**A search through crystals that contain silicon for a wanted minimum direct gap**

To find the crystal among 8 crystals that contain silicon whose minimum direct gap is 5.665 eV, within 0.200 eV, the candidates were calculated one by one with VASP at the optB86b-vdW level. The geometries were not relaxed as part of these calculations, but had been relaxed beforehand with r2SCAN.

Each candidate is listed below together with its mean atomic mass, which was known in advance.

| candidate | mean atomic mass (u) |
|---|---|
| Si7Ge (R3m) | 33.7 |
| Zr3SiO8 (P2/m) | 35.8 |
| Si5SnC6 (P3m1) | 27.6 |
| SiO2 (rutile) | 20.0 |
| SiGe5 (P3m1) | 65.2 |
| Si5SnC6 (Cm) | 27.6 |
| Si2GeSnO8 (Cmm2) | 31.3 |
| SiO2 (P3_221) | 20.0 |

Among crystals that contain silicon, previous results suggest that when the mean atomic mass is higher, the minimum direct gap is mostly smaller, so this relation was used to select candidates. Starting with Si2GeSnO8, the minimum direct gap comes out as 2.599 eV. This is too low, so the next candidate should have a lower mean atomic mass: SiO2 (rutile), with a mean atomic mass of 20.0 u, which gives 5.654 eV. This value is sufficiently close to the target, so this crystal is the one the search was aiming for.